### Crystals of space group P-42_1m: screening by mean nearest-neighbour distance

The mean nearest-neighbour distance of 9 crystals of space group P-42_1m is calculated one by one with SevenNet-0 in SevenNet until one comes to 2.07 Å within 0.01 Å.

Known values of mean atomic mass for all candidates:

```
candidate   mean atomic mass (u)
HfNbO4                      55.9
HfGeO4                      52.5
GeSnO4                      42.6
VGaO4                       30.8
ZrHfO4                      55.6
MgSb2O6                     40.4
Sr2MgGe2O7                  38.1
MgTa2O6                     53.6
HfTiO4                      48.4
```

The candidates are crystals of space group P-42_1m. Earlier results for crystals of space group P-42_1m indicate that a higher mean atomic mass mostly comes with a larger mean nearest-neighbour distance, and this guides which candidate is tried.

MgSb2O6 comes first and gives 1.96 Å. The result falls short of the target. Next is HfGeO4, whose mean atomic mass is higher at 52.5 u, and it gives 1.95 Å. With HfGeO4, the result moved the wrong way despite its mean atomic mass. Other factors play a part, and the search goes on. The next candidate, HfNbO4, has a higher mean atomic mass of 55.9 u and gives 2.07 Å. Target reached: HfNbO4 gives 2.07 Å, after three runs in total.